The aim was to find the share of Sn replaced by Ge for which the volume per atom of SiSn (rock salt) equals 18.762 Å³ within 0.200 Å³. All runs used r2SCAN in the unnamed code. Calculations are available only at the following settings: 0, 25, 50, 75 and 100 %.

At 0 %, the calculation gives 22.132 Å³. Since the initial calculation was performed at the extreme setting and already exceeded the target, the search could continue in one direction only. The setting 50 % was examined next and yielded 20.083 Å³. A linear estimate from the last two results places the target near 82 %. At the closest available setting, 75 %, we obtain 18.881 Å³. The result is within the tolerance, so no further runs were required.

The following table gathers the runs described above, arranged in the order in which they were made.

<table>
<tr><th>share replaced (%)</th><th>volume per atom (Å³)</th></tr>
<tr><td>0</td><td>22.132</td></tr>
<tr><td>50</td><td>20.083</td></tr>
<tr><td>75</td><td>18.881</td></tr>
</table>